### Which pressure gives GdYN2 (P-6m2) the lattice parameter a I want

This page records a search for the pressure that brings the lattice parameter a of GdYN2 (P-6m2) to 3.94 Å (tolerance 0.01 Å), using AM05+U in VASP 6.6.1. Runs are possible at 0, 5, 10 and 15 GPa and at no other settings.

Starting at 0 GPa, I get 4.03 Å. The result so far is too high. Since pressure usually shortens the lattice parameters, I moved to 10 GPa, which gives 3.93 Å.

That is within the tolerance, so the search ends here. An interpolation between the runs puts exactly 3.94 Å at about 9.00 GPa.